For Li3Sb (Fm-3m), we want to find the biaxial strain in the (111) plane at which the volume per atom comes to 17.234 Å³, within 0.080 Å³. We answer this with calculations using MACE-MPA-0 in MACE. To answer this, we work with a short list of settings: -2.4, -1.2, 0, +1.2 and +2.4 %. No other settings can be used for the runs.

As a starting point we choose 0 %, and the calculation gives 17.638 Å³. The value so far is too high. We know that stretching a crystal usually gives it more volume, so the next setting should lie on the side this points to. We try -2.4 %, which gives 16.809 Å³. A linear estimate from the last two runs puts the target at about -1.2 %. The nearest setting we can use is -1.2 %, which gives 17.221 Å³. This is close enough to the target of 17.234 Å³, so the search ends after three runs.

For reference, here are all the runs from this example, listed in the order they were made.

```
strain (%)	volume per atom (Å³)
0	17.638
-2.4	16.809
-1.2	17.221
```